# Screening crystals of space group P4/mmm for a target maximum atomic spin moment

Among 9 crystals of space group P4/mmm, we search for one with a maximum atomic spin moment of 2.8 μB within 0.1 μB, calculating each candidate separately with r2SCAN+rVV10 in VASP 6.6.1. All geometries come from an earlier relaxation with LDA.

Earlier calculations give the following values of density of states near the Fermi level for the candidates.

```
candidate  DOS within 0.2 eV of the Fermi level (states/eV per atom)
HfTa2Fe                                                         0.75
ScTa2Fe                                                         0.73
TiMnPb2O6                                                       0.09
ZrTa2Fe                                                         0.83
MnNiAg2                                                         0.45
MnAl2Ni                                                         0.42
MnZn2Ni                                                         0.54
MnFe2Ni3                                                        0.56
Ta2MnFe                                                         0.57
```

Earlier results for crystals of space group P4/mmm show that those with a higher density of states near the Fermi level mostly have a smaller maximum atomic spin moment. This guides the choice of the next candidate.

For Ta2MnFe, the first candidate, the result is 1.4 μB.

To bring the value up, the next candidate has a lower density of states near the Fermi level: MnAl2Ni (0.42 states/eV per atom). It returns 2.4 μB.

Too low, then. Next is TiMnPb2O6, whose density of states near the Fermi level of 0.09 states/eV per atom is lower, and it yields 2.8 μB.

Since this crystal meets the target, the search is complete after three runs.